The task is to pick, from 11 crystals of space group Cm that contain oxygen, one with a volume per atom of 11.623 Å³, allowing 0.200 Å³ either way. The volume per atom of each candidate is calculated with PBEsol in the unnamed code, one at a time. The table below gives the known mean atomic mass of each candidate.

```
candidate     mean atomic mass (u)
Sc2TiSnO7                       33
ScAlO3                          24
TaNb3O10                        44
Ba3SrCaO5                       62
La5ScO9                         59
Zr3Ti2Pb5O15                    66
BaSrTi2O6                       42
CaGe2Sn3O6                      53
Ba2Sr2CaO5                      57
NbV3O8                          31
NbVMn2O7                        33
```

To choose among the candidates, we relied on a trend seen in earlier results for crystals of space group Cm that contain oxygen: a higher mean atomic mass mostly goes with a larger volume per atom. Our first choice is CaGe2Sn3O6, with a calculated volume per atom of 16.431 Å³. That lies above the target, so we move to ScAlO3, which has a lower mean atomic mass of 24 u. The calculation gives 10.667 Å³. A straight line through the last two results puts the target at a mean atomic mass of about 29 u. Of the candidates left, NbV3O8 comes nearest, with 31 u, and it gives 11.732 Å³. This is the crystal we were looking for, so the search ends here after three runs.